On finding a specified density among crystals that contain lithium

The question is which of 10 crystals that contain lithium has a density of 6.50 g/cm³, within 0.20 g/cm³. The density is calculated for one candidate at a time with MACE-MPA-0 in MACE 0.3.16.

The following table lists the candidates together with the mean atomic mass of each, already known.

<table>
<tr><th>candidate</th><th>structure</th><th>mean atomic mass (u)</th></tr>
<tr><td>SrLi2Ta2Te7</td><td>I4/mmm</td><td>113</td></tr>
<tr><td>Li4ZrPbO6</td><td>C2</td><td>35</td></tr>
<tr><td>CsLiCl2</td><td>P4/nmm</td><td>53</td></tr>
<tr><td>Li2Mg</td><td>cubic Laves</td><td>13</td></tr>
<tr><td>Li4HgRh2Pb</td><td>R3m</td><td>80</td></tr>
<tr><td>Li3Hg</td><td>Cu3Au type</td><td>55</td></tr>
<tr><td>Li4H3BrO3</td><td>P2_1/m</td><td>14</td></tr>
<tr><td>Li6CdO4</td><td>P4_2/nmc</td><td>20</td></tr>
<tr><td>BaLi9Co2</td><td>P6/mmm</td><td>26</td></tr>
<tr><td>LiNbP3HO10</td><td>C2</td><td>22</td></tr>
</table>

For crystals that contain lithium, previous calculations indicate that the density is mostly higher where the mean atomic mass is higher. The candidates are selected on this basis. Starting with Li4ZrPbO6, one obtains 5.36 g/cm³. Too low a result calls for a higher mean atomic mass. The candidate CsLiCl2, at 53 u, gives 2.96 g/cm³. The rule of thumb fails for CsLiCl2, whose result moved away from the target. Factors other than the mean atomic mass evidently contribute, and further candidates are examined. Since the value is too low, the search moves to a higher mean atomic mass and takes SrLi2Ta2Te7 (113 u), which yields 6.63 g/cm³. Since this crystal matches the target of 6.50 g/cm³, the search concludes with it.